### Finding the biaxial strain in the (001) plane that gives AuSn4 (Ccce) its target volume per atom

At which biaxial strain in the (001) plane does the volume per atom of AuSn4 (Ccce) come to 24.917 Å³, within 0.040 Å³? We answer this with PBEsol runs in VASP. The only settings we can calculate are -1, 0, +1 and +2 %.

Starting point +1 %. Result: 25.147 Å³.

So far the value is too high, and stretching a crystal usually gives it more volume. This points to 0 % as the next setting. It gives 24.899 Å³.

That is within the tolerance. The search takes two runs in total.